## Finding the share of Br replaced by Cl at which BiBr3 (single layer) has the wanted mean nearest-neighbour distance

Using r2SCAN in GPAW, we search for the share of Br replaced by Cl that brings the mean nearest-neighbour distance of BiBr3 (single layer) to 2.778 Å, accepting any result within 0.008 Å. The setup allows runs at 0, 16.7, 50, 83.3 and 100 % only, and nothing in between.

A first run at 16.7 % yields 2.827 Å. Too high, and with one run we do not know in which direction to change the setting. The second run, at 50 %, gives 2.781 Å. That result falls inside the tolerance, and the search ends after two runs.